In this example we ask at which share of O replaced by S the mean nearest-neighbour distance of WO3 (ReO3 type) reaches 2.3237 Å, within 0.0200 Å. We answer the question with calculations using PBEsol in VASP. The available settings are limited to 0, 33.3, 50, 83.3 and 100 %, and the answer must be sought among these.

At 33.3 %, the calculated value is 2.0118 Å. The result falls short of the target. With only one point, the right direction is unknown, so a second calculation follows at 50 %. It gives 2.0640 Å. Since the last step brought us closer without reaching the target, we continue in the same direction to 100 %. The result is 2.3194 Å. The value agrees with the target of 2.3237 Å within the tolerance, which concludes the search after three runs.